For Nb (bcc), the share of Nb replaced by Ba was sought at which the calculated lattice parameter a equals 3.3013 Å within 0.0040 Å. All runs used vdW-DF3-opt1 in Quantum ESPRESSO. Only the settings 0, 3.12, 6.25 and 12.5 % were accessible in the calculations.

Starting at 0 %, the calculation yields 3.2762 Å. The first run was made at one end of the available range, and its result was too low. Only settings on one side of it therefore remain, and the next run uses 6.25 %, which gives 3.3194 Å. Joining the last two runs by a straight line gives an estimate of about 3.6 %, and the closest setting that can be used, 3.12 %, gives 3.2990 Å. With this value inside the tolerance, the search is complete.